For HgCl (I4/mmm), we vary the biaxial strain in the (100) plane until the effective electron mass matches 0.498 mₑ within 0.010 mₑ. All runs use r2SCAN+D3(BJ) in VASP. The available settings are limited to -2, -1, 0, +1 and +2 %.

A first run at 0 % gives a value of 0.595 mₑ. This is too high, and a single run does not show which way to go, so we add a run at -1 %. It gives 0.544 mₑ.

A straight line through the last two runs reaches the target at about -1.9 %. The nearest available setting is -2 %, which gives 0.503 mₑ. This value is within the tolerance, which ends the search.